# How the biaxial strain in the (100) plane controls the density of CaMgF4 (P4/mmm)

The question is this. At which biaxial strain in the (100) plane does the density of CaMgF4 (P4/mmm) reach 3.16 g/cm³, within 0.01 g/cm³? Calculations with PBE in VASP will answer it. Calculations are available only at the following settings: -2, -1, 0, +1 and +2 %.

The search starts at 0 %, which gives 3.20 g/cm³.

The current value is too high. We recall that stretching a crystal usually lowers its density. This points to +1 % as the next setting, and the calculation gives 3.16 g/cm³. This lies within the tolerance of the target, so the search ends.